The question: which of 8 crystals of space group P3m1 that contain sulfur has a band gap of 0.408 eV, within 0.030 eV? We calculate the band gap with rVV10 in Quantum ESPRESSO 7.5, one candidate at a time. The structures used here had already been relaxed with rev-vdW-DF2.

Each candidate's mean atomic mass is known in advance, and the table lists it.

```
candidate  mean atomic mass (u)
Sn3Se5S                      87
Hf2Te2SeS                   121
Pt3Se5S                     112
Mo2SeS3                      61
Re2Te2SeS                   123
Mo2Se3S                      77
Ge2BiSbS5                    71
Ti3Se5S                      63
```

Earlier results for crystals of space group P3m1 that contain sulfur show that those with a higher mean atomic mass mostly have a smaller band gap. We use this to guide the choice.

First up is Pt3Se5S, with a band gap of 0.000 eV. Below the target, so we choose Mo2Se3S, whose mean atomic mass of 77 u is lower, and obtain 0.718 eV. A straight line through the last two results puts the target at a mean atomic mass of about 92 u. Of those left, Sn3Se5S comes nearest (87 u), and it gives 0.423 eV. This crystal meets the target, and we stop after three runs.